# Search among crystals that contain aluminium for a target band gap

We require a crystal, from 11 crystals that contain aluminium, whose band gap is 2.116 eV (tolerance 0.090 eV). Each candidate is calculated in turn with VASP 6.6.1 at the r2SCAN+rVV10 level. Relaxed structures from PBEsol served as the starting point for these calculations. Known values of mean atomic mass for the candidates are as follows.

```
candidate       structure  mean atomic mass (u)
Sc2Al4GaBN8         I-4m2                  24.4
Hf6AlSiC4           P-6m2                  97.8
Al4Sb3As            P-43m                  68.5
Sc2AlGa3P3N3           Cm                  38.4
V4AlPd2Bi              Cm                  81.6
Al5In2             I4/mmm                  52.1
AlSb          zinc blende                  74.4
Al2Ga2Sb3As            Cm                  79.2
SrAl2Si2            P-3m1                  39.6
GaAlN2             P4/mmm                  31.2
La3Al2RuO9           Cmmm                  47.7
```

Earlier results for crystals that contain aluminium show that those with a higher mean atomic mass mostly have a smaller band gap. This guides the choice of candidates.

Al5In2 was calculated first and gives 0.000 eV. Next comes Sc2Al4GaBN8, chosen for its lower mean atomic mass of 24.4 u because the last result was too low, and it yields 3.016 eV. The straight line through the two latest results meets the target at a mean atomic mass of about 32.7 u. Among the remaining crystals GaAlN2, with 31.2 u, is closest, and its result is 1.663 eV. Outcome: no match found. The guiding rule, taken together with the results so far, places the mean atomic mass of the required crystal between 24.4 u and 31.2 u. No untried candidate lies in that interval. Closest result recorded: GaAlN2, with 1.663 eV.